## Selection of a crystal with a required minimum optical phonon frequency from crystals of the WC type

The aim is to identify, among 12 crystals of the WC type, one whose minimum optical phonon frequency equals 209.27 cm⁻¹ within 6.00 cm⁻¹. Each candidate is calculated separately in GPAW 26.7.0 using PBE.

The table below shows the mean nearest-neighbour distance of each candidate, as obtained in earlier calculations.

```
candidate  mean nearest-neighbour distance (Å)
InAg                                      2.99
WGe                                       2.59
ZrTe                                      2.92
TiCu                                      2.71
HfV                                       2.87
MgZr                                      3.05
LiMg                                      3.10
AlW                                       2.77
WP                                        2.47
ZrAl                                      3.03
ZrHf                                      3.16
CoRh                                      2.60
```

Previous results for crystals of the WC type suggest that the minimum optical phonon frequency is mostly lower when the mean nearest-neighbour distance is larger, and the candidates are chosen accordingly.

ZrAl is taken as the starting candidate, and its minimum optical phonon frequency is found to be 151.28 cm⁻¹.

This lies below the target. With its smaller mean nearest-neighbour distance of 2.87 Å, HfV is calculated next and gives 62.63 cm⁻¹.

The result for HfV runs against the expected trend, moving away from the target. The mean nearest-neighbour distance therefore offers only partial guidance, and the search continues. With the value too low, WP is chosen next for its smaller mean nearest-neighbour distance of 2.47 Å. The calculation returns 391.25 cm⁻¹.

A straight line through the last two results puts the target at a mean nearest-neighbour distance of about 2.69 Å. Among the remaining candidates, TiCu comes nearest, with 2.71 Å, and it gives 117.36 cm⁻¹.

From the last two results, a linear estimate suggests a mean nearest-neighbour distance of about 2.63 Å. The nearest candidate still available is CoRh, with a mean nearest-neighbour distance of 2.60 Å. It returns 148.43 cm⁻¹.

With the value too low, WGe is chosen next for its smaller mean nearest-neighbour distance of 2.59 Å. The calculation returns 213.01 cm⁻¹.

With this result inside the tolerance, the crystal sought has been found after six runs.